## Finding the biaxial strain in the (10-10) plane that gives Ge2As2Te5 (P-3m1) a chosen volume per atom

For Ge2As2Te5 (P-3m1), we search for the biaxial strain in the (10-10) plane that brings the volume per atom to 28.45 Å³, accepting any result within 0.05 Å³. All runs use rVV10 in the unnamed plane-wave code. Runs are available at -2.4, -1.6, -0.8 and 0 % and at no other settings.

Starting at 0 %, we get a result of 29.05 Å³.

The value obtained so far is too high. Since stretching a crystal usually gives it more volume, the next run uses -0.8 %, which gives 28.73 Å³.

Fitting a straight line through the last two runs, we expect the target near -1.50 %. The closest setting available is -1.6 %, and there the result is 28.44 Å³.

The result is close enough to the target of 28.45 Å³, and no further runs are needed.